In this example we have 12 crystals that contain sodium and want to find one whose formation energy is -0.446 eV/atom, within 0.070 eV/atom. The formation energy is calculated for one candidate at a time, using LDA in CP2K.

The table below lists the mean nearest-neighbour distance of all candidates, taken from calculations done earlier.

```
candidate            mean nearest-neighbour distance (Å)
NaYBi6 (P4/mmm)                                   3.3806
Na3Sb (P6_3/mmc)                                  3.0643
Na3In2CoO6 (C2/m)                                 2.0688
KNa5Sb2 (P3m1)                                    3.1149
NaBrF (I4/mmm)                                    2.2629
NaCoO2 (R-3m)                                     1.9970
Na4SnO3 (Cc)                                      2.1365
Na6SeC (P-6m2)                                    2.5927
NaBiO2 (P6_3/mmc)                                 2.1768
NaBiS2 (R-3m)                                     2.8231
Na2CdCl2F2 (P4/mmm)                               2.4284
Na2CdSe2 (Ibam)                                   2.7146
```

Earlier results for crystals that contain sodium show that those with a larger mean nearest-neighbour distance mostly have a higher formation energy as well, and we can use this to guide our choice.

We begin with Na3In2CoO6, whose formation energy comes out as -1.735 eV/atom.

This is too low, so we next try a crystal with a larger mean nearest-neighbour distance: NaBiS2, whose mean nearest-neighbour distance is 2.8231 Å. It gives -0.823 eV/atom.

From a linear estimate based on the last two results, the target lies at a mean nearest-neighbour distance of about 3.1349 Å. Among those left, KNa5Sb2 is nearest (3.1149 Å) and gives -0.447 eV/atom.

With this result we have found the crystal we were after, and no further calculations are needed. In total, the search for -0.446 eV/atom took three runs.